## Target density of states near the Fermi level within films that contain titanium

Which of 14 films that contain titanium has a density of states near the Fermi level of 1.185 states/eV per atom within 0.030 states/eV per atom? Density of states near the Fermi level is calculated one candidate at a time with PBEsol in the unnamed code. The mean nearest-neighbour distance of the candidates, from earlier calculations:

| candidate | crystal structure | film | mean nearest-neighbour distance (Å) |
|---|---|---|---|
| TiPt3(111) | Cu3Au type | 13.5 Å | 2.656 |
| ZrTi2N3(10-10) | P-3m1 | 5.3 Å | 1.943 |
| Ti3In3Ir2(10-10) | P-62m | 19.0 Å | 2.675 |
| TiAu(110) | Pmma | 7.3 Å | 2.680 |
| Ti2Ga(10-10) | – | 8 Å, Ga at the surface | 2.571 |
| TiW2CN2(11-20) | P-6m2 | 5.7 Å | 2.049 |
| Ti4CO(110) | I4_1md | 9.9 Å | 2.055 |
| TiNbO4(100) | – | 13 Å, O at the surface | 1.906 |
| TiTaSi4(110) | – | 8 Å, Si at the surface | 2.508 |
| HfTiSi4(001) | C2/m | 12.8 Å | 2.493 |
| Ti2N(100) | I4_1/amd | 6.2 Å | 2.008 |
| Ti3CrN4(010) | C2/m | 7.4 Å | 1.980 |
| Ti3Ta5Pd(100) | – | 10 Å, Ti at the surface | 2.741 |
| HfTi(010) | Cm | 6.1 Å | 2.814 |

Among films that contain titanium, those with a larger mean nearest-neighbour distance have mostly had a higher density of states near the Fermi level in earlier results, which guides the search.

Starting with ZrTi2N3(10-10): density of states near the Fermi level 0.539 states/eV per atom. Below the target, so a larger mean nearest-neighbour distance is tried next. HfTiSi4(001), at 2.493 Å, gives 0.329 states/eV per atom. The result for HfTiSi4(001) runs against the rule of thumb, showing that more than mean nearest-neighbour distance matters. The search continues. Since the result falls short, the next pick has a larger mean nearest-neighbour distance: HfTi(010) at 2.814 Å, yielding 1.259 states/eV per atom. A straight line through the last two results puts the target at a mean nearest-neighbour distance of about 2.788 Å. Nearest among those left is Ti3Ta5Pd(100) (2.741 Å), giving 1.183 states/eV per atom. Match found after four runs: this crystal meets 1.185 states/eV per atom within tolerance.